Adjustment of the share of Al replaced by La for a chosen mean nearest-neighbour distance of AlCuO2 (R-3m)

At what share of Al replaced by La does the mean nearest-neighbour distance of AlCuO2 (R-3m) come to 1.942 Å, within 0.004 Å? Calculations with SevenNet-l3i5 in SevenNet provide the answer. Only a fixed set of settings could be run, namely 0, 33.3, 66.7 and 100 %.

At 100 %, the first calculation yielded 1.977 Å. Since the first result, taken at the outermost setting, was too high, only one direction was left to explore. The next run used 66.7 % and returned 1.943 Å. This is within the tolerance, so the search ended there after two runs.